We look for the pressure at which NdYO3 (P3m1) has a volume per atom of 14.603 Å³ (to within 0.050 Å³), using PET-OMat-S in UPET. Runs can be performed at 0, 2, 4 and 8 GPa, but not at any intermediate setting.

Starting at 0 GPa, we obtain 14.741 Å³. So far the value is too high. We know that pressure lowers the volume per atom, so the search continues with 4 GPa and obtains 14.296 Å³. A linear estimate from the last two results points to about 1.2 GPa, so we run at 2 GPa and obtain 14.510 Å³. The target of 14.603 Å³ lies between the results for 0 GPa and 2 GPa, which are neighbouring settings, but neither is within the tolerance. The closest is 2 GPa, with 14.510 Å³. A straight line between the two results reaches the target at about 1.2 GPa.